# Tuning the mean nearest-neighbour distance of Al2Ni (Immm) by thickness of a film with (001) faces

The question is which thickness of a film with (001) faces gives Al2Ni (Immm) a mean nearest-neighbour distance of 2.5691 Å, within 0.0030 Å. Runs at several settings with PBE in VASP answer it. For reference, the available settings are 4, 8, 12 and 16 Å, and no others.

Starting at 16 Å, the calculation gives 2.5580 Å. Since the first run already used the outermost setting and fell short, only one side of the range is left to try. With 12 Å, the value comes out at 2.5620 Å. Continuing in the same direction, the next run is at 8 Å, with a result of 2.5693 Å. The value is now close enough to 2.5691 Å, and the search ends after three runs.